For Ga2In2Te3Se (Fmm2), which biaxial strain in the (001) plane gives a volume per atom of 26.23 Å³? A result within 0.04 Å³ counts. We find out with LDA in VASP. Keep the available settings in mind. They are -2.25, -1.5, -0.75 and 0 %, and nothing in between.

We start at 0 %. The result is 26.72 Å³.
With the value too high, we look to what we know: stretching a crystal usually gives it more volume. This points to -0.75 %, which gives 26.47 Å³.
A straight line through the last two points meets the target at roughly -1.47 %. So we try -1.5 % next. The result is 26.22 Å³.
That falls within the tolerance. We are done after three runs.